### Going through crystals that contain titanium to hit a chosen Debye temperature

Goal: find, among 14 crystals that contain titanium, a crystal with a Debye temperature of 273.18 K, within 20.00 K. We run PBEsol in the unnamed plane-wave code on one candidate at a time.

Here is the mean nearest-neighbour distance of each candidate, from earlier calculations:

| candidate | structure | mean nearest-neighbour distance (Å) |
|---|---|---|
| Ti2TaW5 | I4/mmm | 2.74 |
| TiO2 | Fd-3m | 1.80 |
| TiNbAsC | P4/mmm | 2.38 |
| HfTiCO | P4/mmm | 2.19 |
| Ti2CuW | P4/mmm | 2.68 |
| TiAlCoRh | P4mm | 2.53 |
| TiTaMo2 | Cmm2 | 2.68 |
| TiMo2CN2 | P-6m2 | 2.15 |
| Ti2RuMoN2 | Imm2 | 2.06 |
| Ti5Cu3 | P4/mmm | 2.67 |
| Ti3VCN3 | P4mm | 2.06 |
| Ti5Se4 | I4/m | 2.58 |
| TiNbN2 | R3m | 1.98 |
| Ti2CuMo | Heusler | 2.66 |

In crystals that contain titanium, the trend from earlier results is that the Debye temperature is mostly lower where the mean nearest-neighbour distance is larger. We'll let that guide the choice.

Our first calculation is for Ti2CuW, and it gives 338.81 K. Too high. Next is Ti2TaW5, whose mean nearest-neighbour distance is larger at 2.74 Å, and it gives 283.90 K. So this is the crystal we were looking for.